Selection of a crystal by effective electron mass from crystals that contain aluminium

Which of 10 crystals that contain aluminium has an effective electron mass of 0.440 mₑ within 0.020 mₑ is determined by LDA calculations in SIESTA, one candidate at a time.

The table lists the band gap of the candidates, taken from earlier calculations.

| candidate | structure | band gap (eV) |
|---|---|---|
| Al2Ga2SbP3 | Pm | 0.56 |
| AlGaInAs3 | P3m1 | 0.31 |
| Al2CuAsTe2 | I-4m2 | 0.92 |
| AlGaS3 | Cm | 1.15 |
| AlAgS2 | P3m1 | 1.69 |
| Al2Ga2InSb5 | Cm | 0.49 |
| ScAlIn2N4 | R3m | 1.47 |
| AlGa2As2P | I-4m2 | 1.40 |
| YAl2GaN4 | C2/m | 1.71 |
| AlInS3 | R32 | 1.45 |

Earlier results for crystals that contain aluminium show that those with a larger band gap mostly have a larger effective electron mass, which guides the choice.

Al2Ga2SbP3 comes first and gives 0.151 mₑ.

Too low, so we move to a larger band gap: AlGa2As2P, with 1.40 eV, gives 0.086 mₑ.

The rule of thumb fails for AlGa2As2P, whose result moved away from the target. So the band gap alone does not determine the outcome. The search continues. To raise the result, YAl2GaN4 is chosen for its larger band gap of 1.71 eV. It gives 0.427 mₑ.

This is within tolerance of the target, 0.440 mₑ, so this crystal is the one sought. The search took three runs.